Among 12 crystals that contain cadmium, I am looking for one with a minimum direct gap of 2.6 eV, within 0.1 eV. I calculate the minimum direct gap one candidate at a time with LDA in FLEUR MaX-R8.1. The crystal structures used here had already been relaxed with PBE+D3(BJ) before I ran these calculations. Here is the mean atomic mass of every candidate, known in advance.

\begin{tabular}{lr}
\hline
candidate & mean atomic mass (u) \\
\hline
CdPbTe2 (R3m) & 143.7 \\
CdCl2 (R-3m) & 61.1 \\
ZnCd3Se4 (I-42m) & 89.8 \\
CaCdBr4 (C2/m) & 78.7 \\
ZnCdCl4 (C2/m) & 53.3 \\
CdBr2 (R-3m) & 90.7 \\
CdSnO2 (P4/nmm) & 65.8 \\
CdCl2 (CdI2 type) & 61.1 \\
CdTe (P3m1) & 120.0 \\
CdCl2 (fluorite) & 61.1 \\
CdSn3O4 (P4mm) & 66.6 \\
CdTe (zinc blende) & 120.0 \\
\hline
\end{tabular}

I used a trend from earlier results for crystals that contain cadmium. Those with a higher mean atomic mass mostly have a smaller minimum direct gap.

The first candidate is CdPbTe2, with a minimum direct gap of 0.8 eV. Since the result is too low, I moved to CdBr2, whose mean atomic mass is lower at 90.7 u. The result is 2.6 eV. With this result, I have found the crystal I was looking for, after two runs.